# Following the mean nearest-neighbour distance of Ni3Pd3Si2Ge (Pm) as the strain along [100] under uniaxial stress changes, up to the target value

Using PBEsol in VASP 6.6.1, we look for the strain along [100] under uniaxial stress that brings the mean nearest-neighbour distance of Ni3Pd3Si2Ge (Pm) to 2.3479 Å, within 0.0006 Å. Now, runs can be done at -3, -1.5, 0, +1.5 and +3 %, but not at any other setting.

The first run is at 0 %, and it comes out at 2.3448 Å. What we have so far is too low. Physics helps here: stretching a crystal usually moves its atoms apart. Following that, the next setting is +3 %, and it gives 2.3493 Å. Following a straight line through the last two results lands us near +2.1 %. Running at the closest setting, +1.5 %, we get 2.3479 Å. This lands close enough to 2.3479 Å, so we are done after three runs.

If you want the whole sequence at a glance, every run so far is in the table below, in the order it was made.

```
strain (%)  mean nearest-neighbour distance (Å)
0                                        2.3448
3                                        2.3493
1.5                                      2.3479
```